### Tuning the minimum direct gap of HfS2 (CdI2 type) by number of layers

At what number of layers does the minimum direct gap of HfS2 (CdI2 type) equal 1.95 eV to within 0.01 eV? This is determined by PBE+rVV10L calculations in VASP. The atomic positions and cell shapes come from an earlier relaxation with r2SCAN+D3(BJ). Only the settings 1, 2, 3 and 4 layers can be computed.

The search begins at 1 layer, where the value obtained is 2.08 eV. With 2 layers, the next run gives 2.02 eV. This setting was chosen because the first run, made at the outermost available setting, gave a value above the target, which leaves settings on one side only.

Right direction, insufficient step. Next run at 3 layers: 1.94 eV. The result lies within the tolerance, so the search ends here.